Screening crystals that contain tungsten for a chosen Young's modulus

Here the question was which of 12 crystals that contain tungsten reaches a Young's modulus of 473.2 GPa, to within 10.0 GPa. The candidates were done one after another with PBEsol in the unnamed code. From earlier calculations, the volume per atom of each candidate is already known:

```
candidate  structure  volume per atom (Å³)
Nb3W5          Im-3m                  16.3
BaW2S6          C2/m                  24.3
HfVWC3          P3m1                  10.3
W2C             Pnnm                  12.3
TaAl2W5        P-4m2                  15.5
GaCuW2O8          P2                  10.6
AgRu2W       Heusler                  14.7
W2C        CdI2 type                  12.3
TiAlWC         P-6m2                  13.2
Ru8W          I4/mmm                  13.6
TiTaRuW        F-43m                  15.3
TaW2CN2        P-6m2                  10.3
```

Among crystals that contain tungsten, a larger volume per atom has mostly gone with a lower Young's modulus in earlier results. I used that to guide the choice. For the first run I took Nb3W5, and the result is 297.1 GPa. That is too low, so the next candidate should have a smaller volume per atom: W2C (Pnnm), with a volume per atom of 12.3 Å³. It gives 467.2 GPa. This is close enough to the target of 473.2 GPa, so the search ends here, after two runs.